The aim is a density of 13.98 g/cm³ (tolerance 0.50 g/cm³) for Pd (fcc), to be reached by adjusting the share of Pd replaced by Ir. All runs are carried out with UPET 0.3.1 at the PET-OMat-S level. Calculations are available only at the settings 0, 25, 50, 75 and 100 %.

At 50 %, a value of 16.78 g/cm³ is obtained. Too high a value is obtained, and with one run alone the direction cannot be judged. A second run at 100 % gives 21.99 g/cm³. From a straight line through the two latest points, the target is expected at about 23 %. A run at 25 %, the nearest possible setting, gives 14.18 g/cm³. The result agrees with the target, 13.98 g/cm³, to within the tolerance. The search is therefore stopped.